The search covers 11 crystals that contain phosphorus. Sought: a minimum direct gap of 1.02 eV within 0.10 eV, calculated with vdW-DF-cx in VASP 6.6.1, one candidate per run. The crystal structures were relaxed beforehand with PBEsol. The table gives the known mean atomic mass of each candidate.

```
candidate  structure  mean atomic mass (u)
Ba5P4           Pnma                 90.06
AlB2AsP2        Imm2                 30.91
Sc3GaP4           Cm                 41.06
Cs2PNO6           Pm                 40.68
Na2PNO6           Pm                 18.70
GaIn3P4           Cm                 67.26
K2PNO6            Pm                 21.92
Ge3P2N2       P2_1/m                 43.98
GaAlP2           R3m                 39.66
GaIn3AsP3       Amm2                 72.75
Rb2PNO6           Pm                 31.19
```

Earlier results for crystals that contain phosphorus show that a higher mean atomic mass mostly goes with a smaller minimum direct gap. This guides the choice of the next candidate.

For Na2PNO6, calculated first, the result is 3.14 eV. A higher mean atomic mass should lower the result. Candidate GaIn3P4 (67.26 u) gives 0.67 eV. A lower mean atomic mass should raise the result. Candidate Ge3P2N2 (43.98 u) gives 0.92 eV. The target was 1.02 eV, and this crystal meets it. Search stopped after three runs.